Target: a band gap of 0.9 eV, within 0.2 eV. The candidates are 10 crystals of three elements. Their band gap is calculated one by one with PBE+U in Quantum ESPRESSO. Before these calculations, the structures had been relaxed with PBEsol.

The table below gives the known mean atomic mass of each candidate.

\begin{tabular}{lrr}
\hline
candidate & structure & mean atomic mass (u) \\
\hline
BaTiO3 & R3m & 47 \\
Cu4NF & P-43m & 48 \\
Zr2GeO6 & C2 & 39 \\
TaSbO5 & I4mm & 55 \\
MnCdTe2 & P3m1 & 106 \\
HfVO4 & P-4m2 & 49 \\
HfTiO4 & P-4m2 & 48 \\
TaNbO5 & I4mm & 51 \\
Sr3TiO5 & I4/mcm & 43 \\
SiGeO4 & I-4 & 27 \\
\hline
\end{tabular}

Among crystals of three elements, a higher mean atomic mass mostly goes with a smaller band gap. Earlier results show this. The choice of candidate follows from it.

BaTiO3 is calculated first. Its band gap is 2.6 eV. This lies above the target. The search moves to a higher mean atomic mass. The candidate is TaSbO5 (55 u), and it gives 1.9 eV. That is too high. The next candidate has a higher mean atomic mass. It is MnCdTe2, with a mean atomic mass of 106 u. It gives 0.9 eV. That is the crystal looked for. No further candidates are needed.